**TiIrSi (Pnma): density as controlled by strain along [010] under uniaxial stress**

The aim is to find the strain along [010] under uniaxial stress at which TiIrSi (Pnma) has a density of 10.366 g/cm³ (tolerance 0.009 g/cm³). Calculations were run with PBEsol in VASP 6.6.1. The available settings are limited to 0, +1.2, +2.4 and +3.6 %.

A first calculation at 0 % returns 10.383 g/cm³. It is known that stretching a crystal usually lowers its density. As the value at this point was too high, +1.2 % was chosen next and returned 10.339 g/cm³. Neither 0 % nor +1.2 % gives a result within the tolerance, although 10.366 g/cm³ lies between them. Of the two, 0 % is nearer, with 10.383 g/cm³. A linear estimate between the two results puts the target at about +0.5 %.